Here the goal is a mean nearest-neighbour distance of 1.937 Å for TaWO5 (Amm2), within 0.001 Å, and the setting to vary is biaxial strain in the (100) plane. All runs use PET-OMAD-S in UPET 0.3.1. Keep in mind that calculations could only be done for 0, +1.5, +3 and +4.5 %.

Starting at 0 %, the result is 1.916 Å. Here the physics helps: stretching a crystal usually moves its atoms apart. With the current value too low, the search moves to +3 %, giving 1.931 Å.

From a linear estimate through the last two runs, the target should be near +4.2 %. The closest available setting, +4.5 %, gives 1.937 Å. Close enough: the result is within tolerance, and three runs were needed in total.

Here are all the runs described above, in the order I made them:

\begin{tabular}{lr}
\hline
strain (\%) & mean nearest-neighbour distance (Å) \\
\hline
0 & 1.916 \\
3 & 1.931 \\
4.5 & 1.937 \\
\hline
\end{tabular}